For 9 crystals with the wurtzite structure, the question is which one has a lattice parameter a of 3.84 Å, give or take 0.03 Å. The lattice parameter a of each candidate is calculated in turn with r2SCAN+D4 in VASP 6.6.1. Below, each candidate is shown with its mean atomic mass, which is available in advance.

\begin{tabular}{lr}
\hline
candidate & mean atomic mass (u) \\
\hline
InSb & 118 \\
CdSe & 96 \\
AlAs & 51 \\
GaAs & 72 \\
GaN & 42 \\
MgTe & 76 \\
GaSb & 96 \\
GaP & 50 \\
AlSb & 74 \\
\hline
\end{tabular}

Guided by earlier results for crystals with the wurtzite structure, the search assumes that a higher mean atomic mass mostly means a larger lattice parameter a.

First in line is GaAs, with a lattice parameter a of 3.98 Å. The result exceeds the target. Moving to a lower mean atomic mass, the next candidate is AlAs (51 u), which gives 3.99 Å. This does not fit the rule of thumb: the result for AlAs is further from the target, showing that mean atomic mass alone does not settle it. The search continues. With the result too high, GaN follows, having a lower mean atomic mass of 42 u. It gives 3.18 Å. Drawing a straight line through the last two points, the target lies near a mean atomic mass of 49 u. The closest candidate left is GaP, at 50 u, with a result of 3.83 Å. The search ends here, since this crystal meets the target of 3.84 Å.